Here we search among 8 sheets that contain silicon for a crystal with an electron affinity of 3.682 eV, give or take 0.020 eV. Each candidate is calculated separately with HSE06@PBE in GPAW 26.7.0. The structures used here were not relaxed with the same method but had been relaxed beforehand with PBE+D3(BJ). Before we start, it helps to look at what earlier calculations tell us. The following table gives the band gap for each candidate.

```
candidate	form	band gap (eV)
Hg2SiO4	single layer	4.5
SiGeP2	single layer	2.4
SiS2	2 layers	4.3
SiGe5P6	2 layers	1.3
Si2CO2	single layer	3.9
SiSn3S8	single layer	2.0
SiP	2 layers	2.1
SiGe2P3	2 layers	1.4
```

We can let earlier results guide the search. Among sheets that contain silicon, those with a larger band gap have mostly shown a smaller electron affinity.

To get started, we calculate Hg2SiO4 and obtain 3.498 eV.

Since the result is too low, the next candidate should have a smaller band gap. SiS2, at 4.3 eV, gives 2.888 eV.

With SiS2, the value went the wrong way, so the band gap cannot be the only thing that counts. The search goes on. Since the result is too low, the next candidate should have a smaller band gap. SiGeP2, at 2.4 eV, gives 3.649 eV.

A linear estimate from the last two results gives a band gap of about 2.3 eV. The closest remaining candidate is SiP, at 2.1 eV. The result is 3.677 eV.

This crystal therefore meets the target of 3.682 eV within the tolerance, and the search stops after four runs.